### Screening point defects in crystals that contain magnesium for a target substitution energy

Among 8 point defects in crystals that contain magnesium, one with a substitution energy of 4.772 eV, within 0.100 eV, is sought. Calculations with MACE-MPA-0 in MACE 0.3.16 are run one candidate at a time.

For each candidate, earlier calculations provide the distance to the site's neighbours. These values are given in the table.

```
candidate  crystal structure                      defect  mean distance to neighbours (Å)
MgAlB4                  Immm  Cd-doped, cell of 24 atoms                           2.5252
MgSiN2                Pna2_1  Sb-doped, cell of 32 atoms                           2.0024
MgSiAs2                I-42d   P-doped, cell of 32 atoms                           2.4289
MgSc2S4               spinel  Ti-doped, cell of 28 atoms                           2.5047
Mg2ZnS3                 Immm  Cu-doped, cell of 30 atoms                           2.5905
Mg4ZrN4                P-43m  Na-doped, cell of 36 atoms                           2.2563
MgMnTe2                P-4m2  Ca-doped, cell of 32 atoms                           3.0271
Mg2CdSe3                  Cc   P-doped, cell of 36 atoms                           2.4650
```

Among point defects in crystals that contain magnesium, a larger distance to the site's neighbours mostly goes with a lower substitution energy. This follows from earlier results and guides the search.

1. The first candidate is Na-doped Mg4ZrN4. Its substitution energy comes out at 1.636 eV.
2. Since the value is too low, we move to a smaller distance to the site's neighbours. The candidate is Sb-doped MgSiN2 (2.0024 Å), which gives 4.750 eV.

The value fits the target within the tolerance. The search ends after two runs.